Pressure required for a target static permittivity in HfSnO4 (R-3m)

The question considered is which pressure brings the static permittivity of HfSnO4 (R-3m) to 23.3, with a tolerance of 0.2. It is answered by PBEsol calculations in VASP. Calculations are available only at the following settings: 0, 2.5, 5 and 7.5 GPa.

At 7.5 GPa, the initial calculation yields 22.4. A value that is too low at the outermost setting leaves only one direction open. This was the outcome of the first run, and the search continued with 2.5 GPa, which gave 24.5. From the last two points, a linear estimate puts the target at roughly 5.4 GPa. The nearest setting is 5 GPa, where the result is 23.4. With this result the target of 23.3 is met within the tolerance, and the search ends.